The task is to find, among 12 sheets that contain magnesium, a crystal with an ionisation energy of 5.83 eV, to within 0.10 eV. Each candidate is calculated separately with PBE in GPAW 26.7.0. A different method, PBEsol, was used to relax the structures first.

Before we begin, it helps to see what is known. Earlier calculations give the following band gaps for the candidates.

| candidate | band gap (eV) |
|---|---|
| MgMnBr4 | 2.0 |
| MgBi2Se4 | 1.0 |
| MgAl2Se4 | 1.4 |
| MgZnBr4 | 3.9 |
| MgSc2Se4 | 1.5 |
| MgZnCl4 | 4.9 |
| MgO | 3.2 |
| MgIn2Se4 | 0.8 |
| MgTiO3 | 3.6 |
| MgHgCl4 | 3.0 |
| CaMgCl4 | 5.6 |
| MgHgBr4 | 2.3 |

We can make use of earlier results for sheets that contain magnesium. In those, the band gap and the ionisation energy mostly rise together, so a larger band gap points to a higher ionisation energy.

The search opens with CaMgCl4, whose ionisation energy turns out to be 8.17 eV. The value is above the target. We therefore choose MgHgCl4, which has a smaller band gap of 3.0 eV, and obtain 7.55 eV. We are above the target, so the next crystal should have a smaller band gap. MgBi2Se4 fits, with 1.0 eV, and gives 4.88 eV. A linear estimate from the last two results points to a band gap of about 1.7 eV. Among the remaining crystals, MgSc2Se4 is closest at 1.5 eV, and it yields 5.67 eV. The result falls short of the target. So we look for a larger band gap and take MgMnBr4, with 2.0 eV. Its result is 5.87 eV. The result lies within the tolerance, so we have found the crystal we wanted after five runs.